Which strain along [100] under uniaxial stress gives InAlSb2 (P-4m2) the wanted transverse strain

At which strain along [100] under uniaxial stress does the transverse strain of InAlSb2 (P-4m2) reach -0.22 %, within 0.03 %? PBEsol calculations in VASP answer this. No setting other than -1, -0.5, +0.5 and +1 % can be run.

The first run, at +1 %, gives -0.28 %.

So far the result is too low. Because a crystal that is stretched in one direction usually shrinks across it, the search moves to +0.5 %. The result there is -0.14 %. The search ends without a match. The neighbouring settings +0.5 % and +1 % give results on either side of -0.22 %, both outside the tolerance. +1 % comes closest, with -0.28 %. Linear interpolation puts the target at about +0.79 %.